This search covers 11 crystals of space group Pm-3m. It seeks a density of 5.738 g/cm³ (tolerance 0.200 g/cm³) and calculates it with PBE in VASP for one candidate at a time. Each candidate's mean atomic mass is known beforehand, as listed below.

| candidate | mean atomic mass (u) |
|---|---|
| YRh3B | 82 |
| La4As3N | 99 |
| Gd3InN | 120 |
| Nb4Si3C | 58 |
| CaSn3Se4 | 89 |
| Na8S3O | 25 |
| Ca3PbF8 | 40 |
| Fe3RhN | 57 |
| Fe3HgC | 76 |
| Si4Ge3Sn | 56 |
| ScGe4Sn3 | 86 |

Guide for crystals of space group Pm-3m, from earlier results: a higher mean atomic mass mostly comes with a higher density.

Calculated first, Ca3PbF8 has a density of 4.428 g/cm³. That is too low, so a crystal with a higher mean atomic mass is next: Si4Ge3Sn, at 56 u. It gives 4.841 g/cm³. A straight line through the last two results puts the target at a mean atomic mass of about 91 u. Of those left, CaSn3Se4 comes nearest (89 u) and gives 5.376 g/cm³. Joining the last two results by a straight line points to a mean atomic mass of about 111 u. Among the rest, Gd3InN, at 120 u, is closest. Its result is 8.553 g/cm³. The last two results, on a straight line, call for a mean atomic mass near 93 u. La4As3N comes closest with 99 u and gives 6.033 g/cm³. Outcome: no match. The results and the search rule set a window for mean atomic mass from 89 u to 99 u. No untried candidate lies in the window. The closest result was 6.033 g/cm³, for La4As3N.